## Finding the share of Pd replaced by Co at which Pd (fcc) reaches a given lattice parameter a

The lattice parameter a of Pd (fcc) depends on the share of Pd replaced by Co. We seek the setting that gives 3.9117 Å, within 0.0200 Å, using calculations with PBE in VASP 6.6.1. The search is restricted to the settings at which runs can be performed, namely 0, 25, 50, 75 and 100 %.

The calculation at 75 %, our starting point, gives 3.6452 Å. The value falls short of the target, but one run does not tell us which way to proceed. We therefore try 100 %, which gives 3.5133 Å. Drawing a straight line through the two most recent points, we expect the target at roughly 24 %. The closest setting we can use is 25 %. It gives 3.8633 Å. The change was in the right sense but too small. The next run is therefore made further on, at 0 %, and gives 3.9402 Å. The search ends without a suitable setting. The results for 0 % and 25 %, which are adjacent settings, lie on either side of 3.9117 Å, yet neither is within the tolerance. Of the two, 0 % comes closest, giving 3.9402 Å. Interpolating linearly between them, one would reach the target at about 9 %.